This page records a search among 14 crystals of space group P-6 for an elastic constant C33 of 316.0 GPa, with a tolerance of 20.0 GPa. Each candidate is calculated in turn with PET-OMat-S in UPET 0.3.1.

The table below lists the volume per atom for each candidate, taken from earlier calculations.

| candidate | volume per atom (Å³) |
|---|---|
| TaMoN2 | 11.170 |
| TaVCN | 10.760 |
| ZrTa2N3 | 12.094 |
| TaNb2Cr3C6 | 10.905 |
| Ba2CuTe3 | 49.697 |
| Hf6FeTeS | 19.256 |
| Hf3Si3N8 | 13.670 |
| CaHgGeSe3 | 32.384 |
| NbMoN2 | 11.255 |
| Ti6FeTeS | 15.961 |
| VMo2N3 | 10.305 |
| CaZnGeSe3 | 25.490 |
| CaCdGeSe3 | 27.553 |
| ZrCrN2 | 10.937 |

For crystals of space group P-6, previous results suggest that the elastic constant C33 is usually lower when the volume per atom is larger. This steers the search.

We start with TaNb2Cr3C6, which gives 550.6 GPa. This is above the target, so we move to a crystal with a larger volume per atom, namely CaZnGeSe3 (25.490 Å³), which gives 96.9 GPa. The linear estimate from the last two results is a volume per atom of about 18.447 Å³. The closest remaining candidate is Hf6FeTeS, at 19.256 Å³, which gives 199.0 GPa. From a straight line through the last two results, the volume per atom we want is about 12.112 Å³. The nearest remaining candidate is ZrTa2N3 (12.094 Å³), giving 575.4 GPa. The last two results, taken on a straight line, reach the target at a volume per atom of approximately 17.030 Å³. The candidate closest to this value is Ti6FeTeS (15.961 Å³), for which the result is 188.0 GPa. The linear estimate from the last two results is a volume per atom of about 14.683 Å³. The closest remaining candidate is Hf3Si3N8, at 13.670 Å³, which gives 311.7 GPa. This is the crystal we were looking for, so the search ends here.